**Search for a prescribed band gap among crystals that contain iodine**

This search identifies, among 14 crystals that contain iodine, a crystal whose band gap equals 0.9 eV within 0.2 eV, calculating one candidate at a time (PBEsol, Quantum ESPRESSO).

Each candidate's formation energy, taken from earlier calculations, is listed in the table.

```
candidate   structure  formation energy (eV/atom)
Cs2IBrO6           Cm                       -0.91
Cs4I3Cl         Im-3m                       -1.76
RbLi3I4         Pm-3m                       -1.29
SrLi4Se2I2     P4/mmm                       -1.38
AgBiPI            R3m                       -0.09
Cu4IBr3         P-43m                       -0.31
NiAgPI            R3m                        0.06
Ni2PI            R-3m                       -0.19
MgZnPI           P3m1                       -0.45
K2Na2I2O       I4/mmm                       -1.35
Li4I2O         I4/mmm                       -1.59
Li2Ag2I2O      I4/mmm                       -0.84
ScCu2IN2        P-6m2                       -0.28
CsNaPb2I6      P4/mmm                       -1.00
```

Guided by earlier results, in which crystals that contain iodine with a higher formation energy mostly show a smaller band gap, the search proceeds accordingly. The first candidate, CsNaPb2I6, gives 1.2 eV. The value is too high. Cs2IBrO6, with a higher formation energy (-0.91 eV/atom), gives 3.1 eV. Against the rule of thumb, the value for Cs2IBrO6 moved away from the target. The formation energy is therefore only a partial guide, and the search proceeds. Since the value lies above the target, we turn to AgBiPI, whose formation energy is higher at -0.09 eV/atom. It gives 0.0 eV. A linear estimate places the target near a formation energy of -0.33 eV/atom. The closest remaining candidate, Cu4IBr3 at -0.31 eV/atom, yields 0.6 eV. Linear estimation suggests a formation energy of about -0.42 eV/atom. Among those left, MgZnPI (-0.45 eV/atom) is closest, with a result of 0.8 eV. This crystal fulfils the requirement, and the search is complete after five runs.